Which biaxial strain in the (0001) plane gives WMoTe2S2 (P3m1) the wanted volume per atom

For WMoTe2S2 (P3m1), we look for the biaxial strain in the (0001) plane at which the volume per atom equals 21.9 Å³ to within 0.1 Å³. Each run uses PBE+D3(BJ) in the unnamed code. The available runs cover 0, +1.5, +3 and +4.5 % and no other settings.

The search begins at 0 %, which gives 20.4 Å³. Setting +1.5 % is tried next and gives 20.9 Å³. The choice follows from the last result being too low, since stretching a crystal usually gives it more volume.

The straight line through the last two results meets the target at roughly +4.5 %. Running at the nearest setting, +4.5 %, gives 21.9 Å³. This is within the tolerance, so the search stops here.